# How the strain along [001] under uniaxial stress sets the minimum optical phonon frequency of TiO2 (I4_1/amd)

We set out to find which strain along [001] under uniaxial stress gives TiO2 (I4_1/amd) a minimum optical phonon frequency of 115 cm⁻¹, within 1 cm⁻¹, by calculating with PBE in VASP 6.6.1. Any answer has to come from a short list, since runs are available at -2.25, -1.5, -0.75 and 0 % and nowhere in between.

We begin at 0 %, which yields 118 cm⁻¹. The search began at an extreme setting, and the result came out too high. That leaves settings on one side only. Trying -0.75 % next gives 115 cm⁻¹. That is within the tolerance, so the search stops here.